## Choosing one of the crystals that contain phosphorus by its minimum direct gap

Among 10 crystals that contain phosphorus, I searched for the one whose minimum direct gap is 2.933 eV, with a tolerance of 0.080 eV. I calculated the minimum direct gap for each candidate in turn using TASK in VASP 6.6.1. The atomic positions and cell shapes come from a relaxation that I had done before with r2SCAN.

The candidates and their known mean atomic mass are given in the following table.

```
candidate     structure  mean atomic mass (u)
AlIn2AsP2          P3m1                  65.6
Al5GaP6            P3m1                  32.5
AlGa2P3            P3m1                  43.2
AlIn5As2P4         P3m1                  72.9
AlBPN            Pmc2_1                  20.7
AlGa4P5           I-4m2                  46.1
GaIn2As2P         I-4m2                  80.0
GaP         zinc blende                  50.3
Al2SbP              R3m                  51.7
AlIn3As2P2          R3m                  72.9
```

I chose the next candidate based on earlier results for crystals that contain phosphorus, where a higher mean atomic mass usually comes with a smaller minimum direct gap.

I started with GaIn2As2P, which gave 1.080 eV. Since the result was below the target, I moved to a lower mean atomic mass and tried Al5GaP6 (32.5 u), which gave 3.240 eV. From a linear estimate based on the last two results, the target should lie near a mean atomic mass of 39.3 u. The closest remaining candidate was AlGa2P3, at 43.2 u, which gave 2.960 eV. I took this crystal as the answer, having made three runs.